At which biaxial strain in the (001) plane does the volume per atom of Ni2Cu3Ag (Pm) reach 12.22 Å³, within 0.03 Å³? Calculations with PET-OMat-S in UPET answer this. Only the settings -1.2, 0, +1.2 and +2.4 % are available for calculation.

The search opens at 0 % with a result of 12.39 Å³. So far the result is too high, and physics points the way: stretching a crystal usually gives it more volume. The search therefore tries -1.2 % and obtains 12.20 Å³.

That is within the tolerance, so the search stops here. An interpolation between the runs places exactly 12.22 Å³ near -1.07 %.